**Progress report: strain along [100] under uniaxial stress and the transverse strain of Cu3SbS4 (I-42m)**

This part concerns Cu3SbS4 (I-42m). Using r2SCAN+D3(BJ)+SOC calculations in the unnamed plane-wave code, I search for the strain along [100] under uniaxial stress at which its transverse strain is -0.812 %, give or take 0.080 %. I can only run calculations at the following settings: -2, -1, +1 and +2 %.

I started at -1 %, which gives 0.399 %. The value so far was too high. Since a crystal that is stretched in one direction usually shrinks across it, I moved to +1 %, on the side this points to, and obtained -0.391 %.

On a linear estimate through the last two runs, the target lies at about +2.1 %. I used +2 %, the nearest available, and obtained -0.778 %. With that, the target of -0.812 % is met within the tolerance, after three runs in total.